### Screening crystals of space group P-3m1 that contain tin for a given mean nearest-neighbour distance

Sought: a crystal among 10 crystals of space group P-3m1 that contain tin with a mean nearest-neighbour distance of 2.65 Å, to within 0.02 Å. Calculations use PBEsol in the unnamed plane-wave code, one candidate after another.

The known mean atomic masses of the candidates are listed below.

```
candidate   mean atomic mass (u)
NiAgSn2                    101.0
NiCuSn2                     89.9
NiAuSn2                    123.3
Hf2SnO6                     63.5
Cu2Sn3                      96.6
Zr3SnPb2O9                  63.4
Ba2CaSn3O9                  54.3
SrSn2Sb2                   113.7
Ni5CuSn6                    89.1
Ge2SnS3                     60.0
```

The choice rests on earlier results for crystals of space group P-3m1 that contain tin, in which a higher mean atomic mass mostly comes with a larger mean nearest-neighbour distance.

Calculated first, SrSn2Sb2 gives a mean nearest-neighbour distance of 3.06 Å. That lies above the target. Choosing a lower mean atomic mass leads to Ni5CuSn6, at 89.1 u, which gives 2.54 Å. A straight line through the last two results puts the target at a mean atomic mass of about 94.3 u. Of those left, Cu2Sn3 comes nearest (96.6 u), and it gives 2.68 Å. The last two results, joined by a straight line, suggest a mean atomic mass of about 95.0 u. Among the remaining crystals, NiCuSn2 at 89.9 u is closest. It gives 2.56 Å. After four runs, the search ends without a match. The results and the search rule point to a mean atomic mass between 89.9 u and 96.6 u, and none of the remaining untried candidates lies in that range. The closest was Cu2Sn3, with 2.68 Å.